## A crystal with a target maximum zone-centre phonon frequency without LO shift among crystals of four elements

The target is a maximum zone-centre phonon frequency without LO shift of 621.01 cm⁻¹, within 20.00 cm⁻¹, among 10 crystals of four elements. Each candidate's maximum zone-centre phonon frequency without LO shift is calculated in turn with PBEsol in the unnamed code.

The bulk modulus for each candidate, from earlier calculations:

| candidate | bulk modulus (GPa) |
|---|---|
| CoNi3Si2Ge2 (Pm) | 177.46 |
| MgCu2GeTe4 (I-42m) | 51.57 |
| TiTaVC3 (I4mm) | 308.30 |
| HfTi2CN2 (P-3m1) | 265.55 |
| CuAgIrRu (P4mm) | 214.82 |
| KScNb2O6 (P4/mmm) | 194.94 |
| TiTaWC3 (Imm2) | 336.06 |
| ZrWTe2Se2 (P2/m) | 34.75 |
| MnInAsSe (R3m) | 53.51 |
| GaAuPdSn (P3m1) | 111.21 |

Earlier results for crystals of four elements show that those with a higher bulk modulus mostly have a higher maximum zone-centre phonon frequency without LO shift. I used this to choose the candidates. I started with GaAuPdSn. Its maximum zone-centre phonon frequency without LO shift comes out as 179.17 cm⁻¹. Too low. I moved to a higher bulk modulus with TiTaVC3 (308.30 GPa), which gives 730.93 cm⁻¹. A straight line through the last two results puts the target at a bulk modulus of about 269.04 GPa. Of those left, HfTi2CN2 comes nearest (265.55 GPa), and it gives 627.63 cm⁻¹. That meets the target of 621.01 cm⁻¹, and the search stops after three runs.